Finding the pressure that gives CO2 (Pa-3) a target lattice parameter a

The task is to find the pressure at which CO2 (Pa-3) has a lattice parameter a of 5.4161 Å, to within 0.0300 Å. The calculations use HSE06+D3 in VASP 6.6.1. Keep in mind that runs are possible only at 0, 1.5, 3 and 6 GPa.

The starting run at 3 GPa comes out at 5.3054 Å.
At this point the value is too low. Recall that pressure usually shortens the lattice parameters. Following this, we move to 1.5 GPa, which gives 5.4349 Å.
That is within the tolerance, and the search ends here.
If we interpolate between the runs, the value of exactly 5.4161 Å falls at about 1.72 GPa.